# Adjusting strain along [001] under uniaxial stress to obtain a given mean nearest-neighbour distance for Zn2GeSnO6 (C2/m)

The aim is to find, by calculation with PBEsol in VASP, the strain along [001] under uniaxial stress for which the mean nearest-neighbour distance of Zn2GeSnO6 (C2/m) equals 1.9164 Å within 0.0004 Å. Calculations are available at -2, -1, 0, +1 and +2 % and at no other settings.

The search opens with a run at -2 %, which gives 1.9089 Å. So far the result is too low. It is known that stretching a crystal usually moves its atoms apart, and this points the search toward -1 %. The value there is 1.9123 Å. Fitting a straight line to the last two runs gives an estimate of about +0.2 % for the target. With 0 % as the nearest available setting, the result is 1.9152 Å. Since the value moved towards the target without getting there, +1 %, further in the same direction, is tried next and gives 1.9164 Å. The target of 1.9164 Å is thereby met within the tolerance, after four runs in all.